**Band gap across crystals of three elements: search for a target value**

The task was to identify, among 12 crystals of three elements, a crystal with a band gap of 2.824 eV ± 0.100 eV. I calculated candidates one by one using LDA in Quantum ESPRESSO. All structures used here had first been relaxed with r2SCAN+D3(BJ).

For every candidate, the mean atomic mass was known beforehand. It is listed below.

| candidate | structure | mean atomic mass (u) |
|---|---|---|
| NbCl3O | P-42_1m | 43 |
| ZrHfS4 | P-3m1 | 66 |
| SiTeS | Ima2 | 63 |
| NbWSe4 | P-6m2 | 99 |
| Nb4Se3S5 | P3m1 | 64 |
| ZnIn2S4 | R3m | 60 |
| PHF2 | P2_12_12_1 | 17 |
| W3Se5S | Cm | 109 |
| GaInO3 | Cmc2_1 | 47 |
| LiHO | P4/nmm | 8 |
| VMo3S8 | Pmm2 | 50 |
| B2PN | Cmm2 | 17 |

Among crystals of three elements, earlier results indicate that a higher mean atomic mass usually comes with a smaller band gap. This tells me which candidate to try. Starting candidate: GaInO3, result 1.567 eV. The result is below the target. Next came PHF2, with a lower mean atomic mass of 17 u, which gave 2.866 eV. This crystal is the one I was looking for.